Target: a work function of 3.16 eV, within 0.03 eV, among 16 films that contain germanium. Candidates are calculated sequentially with r2SCAN in the unnamed plane-wave code.

For reference, the table below lists the mean nearest-neighbour distance of every candidate, taken from earlier calculations.

```
candidate           crystal structure                     film  mean nearest-neighbour distance (Å)
NiPdSiGe(100)                  Pmn2_1                    8.4 Å                               2.3294
CoNiGe2(010)                   Pmn2_1                   10.7 Å                               2.3309
CoNi2IrSi2Ge2(001)                  –   9 Å, Ir at the surface                               2.3208
ScAgGe(10-10)                   P-62m                    9.8 Å                               2.6877
HfGe2(100)                          –   8 Å, Ge at the surface                               2.6199
NiPtGe(100)                      Pmmn                    5.6 Å                               2.3441
Si3Ge6SnPb2(10-10)               P31m                   12.4 Å                               2.4933
Hf2Ge3Pb(100)                       –   8 Å, Pb at the surface                               2.7424
Hf2Ti2Si6GeSn(100)                  –   9 Å, Sn at the surface                               2.5618
Cu2GeTe3(010)                    Imm2                   12.6 Å                               2.5269
HfCo4Ge6(001)                   I-42m                    4.3 Å                               2.3848
Th2SiGe(010)                   Pmc2_1                    5.9 Å                               2.8258
CoGe(100)                        C2/m                   11.4 Å                               2.3438
W2SiGe(11-20)                   P-6m2                    4.7 Å                               2.4685
WSiGe(010)                       Pmmn                   16.1 Å                               2.5964
Ni8Si2GeSn(010)                     –  10 Å, Sn at the surface                               2.3210
```

The search draws on a trend seen in earlier results for films that contain germanium, where a larger mean nearest-neighbour distance mostly comes with a smaller work function.

For the first candidate, CoNiGe2(010), the result is 4.76 eV. The result lies above the target. We therefore move to a larger mean nearest-neighbour distance and try Hf2Ge3Pb(100) (2.7424 Å), which gives 4.26 eV. Too high. The next choice is Th2SiGe(010), whose mean nearest-neighbour distance of 2.8258 Å is larger, and it yields 3.14 eV. This crystal meets the target of 3.16 eV, which concludes the search after three runs.